## Matching a required volume per atom within a set of crystals that contain barium

Candidates: 16 crystals that contain barium. Wanted: a volume per atom of 34.95 Å³, allowing 2.00 Å³. Each is calculated in turn with PBE in VASP. The table gives the mean atomic mass of every candidate, already known before the search.

\begin{tabular}{lr}
\hline
candidate & mean atomic mass (u) \\
\hline
BaY3Si (R-3m) & 86.43 \\
Ba3Sc (Cu3Au type) & 114.24 \\
BaBe3 (Fm-3m) & 41.09 \\
BaBi (CsCl type) & 173.16 \\
BaY2 (CdI2 type) & 105.05 \\
Ba4AlAs (F-43m) & 108.54 \\
Ba8H (Fm-3m) & 122.18 \\
Ba3O (Cu3Au type) & 107.00 \\
Ba3SbS2 (P6/mmm) & 99.64 \\
Ba3Mo (Cu3Au type) & 126.98 \\
BaCaP3 (P6\_3/mmc) & 54.07 \\
BaZr2O5 (C2) & 49.97 \\
BaGaSiCl (Pmmm) & 67.65 \\
BaC3 (P6/mmm) & 43.34 \\
BaHgI4 (P-6) & 140.92 \\
BaTe (P1) & 132.47 \\
\hline
\end{tabular}

For crystals that contain barium, a higher mean atomic mass has mostly gone with a larger volume per atom in earlier results. This guides the choice here.

First candidate: BaBi, volume per atom 40.93 Å³. Going to a lower mean atomic mass because the value is too high: BaHgI4, mean atomic mass 140.92 u, result 74.35 Å³. BaHgI4 breaks the rule of thumb, moving away from the target. So the mean atomic mass does not settle the matter by itself. Carrying on. Going to a lower mean atomic mass because the value is too high: BaC3, mean atomic mass 43.34 u, result 12.53 Å³. A straight line through the last two results puts the target at a mean atomic mass of about 78.73 u. Nearest of those left is BaY3Si, at 86.43 u, and it gives 35.43 Å³. This is the crystal sought (target 34.95 Å³). Search stopped after four runs.